I looked for the share of As replaced by P at which the lattice parameter a of ScAs (rock salt) reaches 5.40 Å, within 0.01 Å, by calculating it with r2SCAN in VASP. Only 0, 25, 50, 75 and 100 % can be used as settings.

Starting at 100 %, I obtain 5.32 Å. The value from the first run, taken at an end of the range, was too low. The settings left to try all lie on the same side of it. Of these, 75 % is next, with a result of 5.36 Å. A linear estimate from the last two points gives about 50 %, so I chose the nearest available setting, 50 %. This yields 5.40 Å. That is close enough to the target of 5.40 Å, and no further runs were needed.